Our aim is a band gap of 1.326 eV for SnO2 (rutile), within 0.020 eV. The setting to vary is the thickness of a film with (100) faces, and each run is a PBEsol calculation in SIESTA. Runs can be done at 4.8, 7.2, 9.5 and 11.9 Å, but not at any setting in between or beyond.

The first run, at 9.5 Å, gives 1.474 eV. Since the result is too high and the direction is not yet known, we make a second run at 11.9 Å. The result is 1.335 eV. This lies within the tolerance, and we stop here after two runs.